This section searches 12 crystals of three elements for a maximum zone-centre phonon frequency without LO shift of 609 cm⁻¹ within 20 cm⁻¹, calculating one candidate at a time with vdW-DF-cx in SIESTA.

The table below gives the known mean atomic mass of every candidate.

```json
[
  {"candidate": "BaSrF4 (P4/nmm)", "mean atomic mass (u)": 50.16},
  {"candidate": "Zn2BrN (P3m1)", "mean atomic mass (u)": 56.17},
  {"candidate": "LiSnBi (half-Heusler)", "mean atomic mass (u)": 111.54},
  {"candidate": "MgGeO2 (P4mm)", "mean atomic mass (u)": 32.23},
  {"candidate": "BiSbBr6 (C2)", "mean atomic mass (u)": 101.27},
  {"candidate": "MgCuO2 (P4/mmm)", "mean atomic mass (u)": 29.96},
  {"candidate": "Li2CuAs (Heusler)", "mean atomic mass (u)": 38.09},
  {"candidate": "Pb4Bi2O (I4/mmm)", "mean atomic mass (u)": 180.39},
  {"candidate": "Mg2AsBr (R3m)", "mean atomic mass (u)": 50.86},
  {"candidate": "Li2SnPb (P4/mmm)", "mean atomic mass (u)": 84.95},
  {"candidate": "Mg2PBr (R3m)", "mean atomic mass (u)": 39.87},
  {"candidate": "Al2PN (R3m)", "mean atomic mass (u)": 24.74}
]
```

Earlier results for crystals of three elements show that those with a higher mean atomic mass mostly have a lower maximum zone-centre phonon frequency without LO shift. This guides the choice of the next candidate.

Starting with Mg2PBr, one obtains 392 cm⁻¹.

Being below the target, the result points to a crystal with a lower mean atomic mass. For Al2PN, with 24.74 u, the calculation gives 631 cm⁻¹.

A linear estimate from the last two results puts the target near a mean atomic mass of 26.13 u. The closest remaining candidate is MgCuO2, with 29.96 u, which yields 706 cm⁻¹.

The rule of thumb fails for MgCuO2, whose result moved away from the target. Factors other than the mean atomic mass evidently contribute, and further candidates are examined. Being above the target, the result points to a crystal with a higher mean atomic mass. For Li2CuAs, with 38.09 u, the calculation gives 401 cm⁻¹.

This is too low, so a crystal with a lower mean atomic mass is taken next: MgGeO2, with a mean atomic mass of 32.23 u. It gives 620 cm⁻¹.

The crystal sought has thereby been found, after five runs in total.